Screening crystals that contain mercury for a specified Young's modulus

Candidates: 13 crystals that contain mercury. Target: a Young's modulus of 63.2 GPa, within 1.0 GPa. Method Stillinger-Weber, code LAMMPS, one candidate per run.

Earlier calculations give the volume per atom of each candidate:

| candidate | structure | volume per atom (Å³) |
|---|---|---|
| Cd2Hg2Te2SeS | Pmm2 | 29.92 |
| Hg6TeSe3S2 | C2 | 27.92 |
| ZnHgTeSe | Pmm2 | 28.01 |
| ZnCd2Hg3Te6 | P1 | 32.84 |
| Zn5Hg2TeS6 | R3m | 22.60 |
| HgCdSe2 | P3m1 | 27.91 |
| CdHg4Te4Se | R3m | 32.59 |
| Cd5HgTe3S3 | P3m1 | 29.13 |
| Cd3HgTeS3 | Cm | 26.91 |
| Cd4HgTe5 | Cm | 33.93 |
| ZnCd2Hg3Te3Se3 | Cm | 29.84 |
| Cd3Hg3TeS5 | P3m1 | 26.31 |
| Hg4TeSe2S | P3m1 | 28.58 |

In earlier results for crystals that contain mercury, the Young's modulus is mostly lower when the volume per atom is larger. This is used to choose the next candidate.

Starting with Cd2Hg2Te2SeS gives a Young's modulus of 53.6 GPa. Too low. The next choice is HgCdSe2, whose volume per atom is smaller at 27.91 Å³. It yields 63.9 GPa. This is the crystal sought, and the search ends.